## Picking a crystal by its density: a look at crystals that contain nitrogen

The search is for one of 8 crystals that contain nitrogen with a density of 8.77 g/cm³, give or take 0.20 g/cm³. Each candidate is calculated in turn with PBE in VASP 6.6.1.

The table below gives the mean atomic mass, which is known for all candidates:

```
candidate  structure  mean atomic mass (u)
TiTa5N3           Cm                 110.5
Al5GaN6          R32                  24.1
YScGa4N6          Cm                  41.4
NbRuN2        P4/mmm                  55.5
AlGaBN3         P3m1                  24.9
TiMo3N4        P-6m2                  49.0
Si4GePbN8         Pm                  36.0
TiVWN3          P3m1                  54.1
```

Among crystals that contain nitrogen, a higher mean atomic mass has mostly gone together with a higher density in earlier results. That helps decide which candidate to try. Our first calculation, for AlGaBN3, gives 4.37 g/cm³. That falls short of the target, which points to a higher mean atomic mass. The choice is NbRuN2, with a mean atomic mass of 55.5 u, and it comes out at 8.86 g/cm³. That matches the target of 8.77 g/cm³, so this crystal is the one the search was after.